The question addressed is at which pressure the minimum direct gap of Si11Ge3 (Imm2) reaches 0.41 eV, within 0.01 eV. This is answered by PBE calculations in CP2K. Calculations can be carried out only at the following settings: 0, 1.5, 3 and 6 GPa.

A first run was made at 0 GPa, giving 0.52 eV. As the value from the first run, made at the edge of the available settings, was too high, only settings on one side are left to be considered. The run with 1.5 GPa gives 0.49 eV.

A straight line through the last two runs reaches the target at about 5.5 GPa. The nearest available setting, 6 GPa, was run next and gave 0.41 eV. This agrees with the target of 0.41 eV within the tolerance. The search is therefore completed, after three runs.